It is to be determined at which share of Sn replaced by Ge the formation energy of Sn4AsS2Cl (Pm) reaches -0.3051 eV/atom, within 0.0050 eV/atom. This is answered by calculations with rev-vdW-DF2 in VASP 6.6.1. No setting other than 0, 25, 50, 75 and 100 % can be used in a run.

A first calculation at 25 % yields -0.4551 eV/atom. With the value too low and the direction unknown, the next run is placed at 75 %, where -0.3021 eV/atom is found. This result is accepted as within the tolerance, and the search is concluded. The setting at which exactly -0.3051 eV/atom would be reached is estimated at about 74.0 % by interpolating between the runs.